Goal: an ionisation energy of 7.422 eV, within 0.100 eV. Candidates: 14 films with (100) faces. Method: PBE in CP2K, one candidate per run. Here is the mean nearest-neighbour distance for each candidate, taken from earlier calculations.

| candidate | crystal structure | film | mean nearest-neighbour distance (Å) |
|---|---|---|---|
| YTaO4(100) | I-4m2 | 6.0 Å | 1.9710 |
| Zr3Se2O4(100) | – | 8 Å, Se at the surface | 2.3431 |
| ScTaO4(100) | Cmmm | 10.1 Å | 1.9356 |
| LaTaO4(100) | I-4m2 | 8.0 Å | 1.9959 |
| Al2GaP2N(100) | I-4m2 | 5.5 Å | 2.1172 |
| NbNO(100) | I4_1md | 7.8 Å | 1.9236 |
| AlGaO3(100) | – | 12 Å, Al at the surface | 1.8626 |
| Al3AsP2(100) | – | 8 Å, As at the surface | 2.3643 |
| GeO2(100) | rutile | 11.1 Å | 1.8833 |
| TaSi2BiO8(100) | I-4m2 | 3.4 Å | 1.7215 |
| Cd2HgTe2Se(100) | I-4m2 | 6.9 Å | 2.7520 |
| CaTa2O6(100) | P4_2/mnm | 4.9 Å | 1.9075 |
| HfTiO4(100) | C2 | 9.7 Å | 1.8883 |
| NbGaO4(100) | Cmmm | 13.1 Å | 1.8933 |

Among films with (100) faces, earlier results link mean nearest-neighbour distance and ionisation energy: those with a larger mean nearest-neighbour distance mostly have a lower ionisation energy. This helps us pick. We start with GeO2(100). The result is 8.219 eV. The result is above the target. Next: a crystal with a larger mean nearest-neighbour distance, namely Al2GaP2N(100) (2.1172 Å). Result: 4.869 eV. A straight line through the last two results puts the target at a mean nearest-neighbour distance of about 1.9389 Å. Of the remaining candidates, ScTaO4(100) comes nearest (1.9356 Å). It gives 6.297 eV. Since the result is too low, we choose a crystal with a smaller mean nearest-neighbour distance. This is HfTiO4(100), at 1.8883 Å. Its result is 7.673 eV. Too high. We move to a larger mean nearest-neighbour distance and pick NbNO(100), whose mean nearest-neighbour distance is 1.9236 Å. This gives 6.492 eV. Too low. We move to a smaller mean nearest-neighbour distance and pick NbGaO4(100), whose mean nearest-neighbour distance is 1.8933 Å. This gives 7.362 eV. This crystal meets the target of 7.422 eV. The search ends after six runs.